The aim is to identify which of 11 crystals that contain calcium has an effective electron mass of 0.542 mₑ, within 0.040 mₑ. The effective electron mass is calculated for one candidate at a time, using PBE in CP2K. The crystal structures used in these calculations had previously been relaxed with r2SCAN. Values of the band gap from earlier calculations are available for each candidate and are shown in the table below.

| candidate | band gap (eV) |
|---|---|
| CaCd3C4O12 (P-1) | 3.12 |
| CaAl2C2 (P-3m1) | 0.81 |
| CaZrIn2O6 (R32) | 2.69 |
| CaCO3 (Pnma) | 4.79 |
| BaCaHf2O6 (P4/mmm) | 3.63 |
| SrCaTi2O6 (P4/mmm) | 1.83 |
| Ca2NbBiO6 (I4/m) | 1.99 |
| CaHf2O5 (Cmcm) | 4.94 |
| Ca4Nb2O9 (P-3m1) | 3.04 |
| CaMg3Te8 (R-3) | 1.19 |
| Ca2NbBiO6 (Amm2) | 3.17 |

Among crystals that contain calcium, a larger band gap has mostly been found together with a larger effective electron mass in earlier results, and the search is directed accordingly. Starting with Ca4Nb2O9, the result obtained is 0.815 mₑ. The target has been exceeded, which calls for a smaller band gap. The next candidate is Ca2NbBiO6 (I4/m), with 1.99 eV, and the result is 0.595 mₑ. The straight line through the two latest results reaches the target at a band gap near 1.74 eV. SrCaTi2O6, whose band gap of 1.83 eV is the closest among those left, gives 0.546 mₑ. This is the crystal that was sought, and the search concludes here.